### Finding the biaxial strain in the (001) plane that gives ZrMo5N6 (C2/m) its wanted mean nearest-neighbour distance

For ZrMo5N6 (C2/m), we search for the biaxial strain in the (001) plane that yields a mean nearest-neighbour distance of 2.169 Å within 0.001 Å, running r2SCAN calculations in VASP 6.6.1. We restrict the runs to -0.8, 0, +0.8 and +1.6 %, and no intermediate settings are computed.

Starting at 0 %, we find 2.164 Å. The value so far is too low. Since stretching a crystal usually moves its atoms apart, the search moves to +1.6 %, which gives 2.174 Å. Drawing a straight line through the two latest results puts the target near +0.80 %. At +0.8 %, the closest setting on offer, the result is 2.169 Å. This is within the tolerance of the target value, so the search ends.